At what strain along [001] under uniaxial stress does W2Si3Ge (Cm) reach a volume per atom of 13.91 Å³, within 0.01 Å³? Calculations with r2SCAN in VASP can answer that, as follows. The set of settings is fixed at -1, 0, +1 and +2 %, and runs outside that set are not possible.

A first run at 0 % comes out at 13.83 Å³. So far the result is too low, and because stretching a crystal usually gives it more volume, the search moves to +2 %. That run gives 14.00 Å³. The linear estimate from the last two runs is about +0.9 %. The nearest setting I can use is +1 %, and it gives 13.92 Å³. That falls within the tolerance around the target, which ends the search.